## On the share of Ni replaced by Pd required for a chosen lattice parameter c in Ni4Ir4Si5Ge3 (Pm)

The task is to determine the share of Ni replaced by Pd that brings the lattice parameter c of Ni4Ir4Si5Ge3 (Pm) to 11.14 Å ± 0.02 Å, by calculations with PET-OMat-S in UPET 0.3.1. Calculations are available only at 0, 25, 50, 75 and 100 %.

At 25 %, the starting point, the result is 10.86 Å. Since the value is too low and one run cannot indicate the direction, 50 % is tried next and gives 11.09 Å.

Since the last change fell short of the target, the search goes further, to 100 %. It yields 11.21 Å. By a linear estimate from the two most recent runs, the target lies at about 71 %. At 75 %, the nearest available setting, the result is 11.13 Å. This is within the tolerance, and the search ends.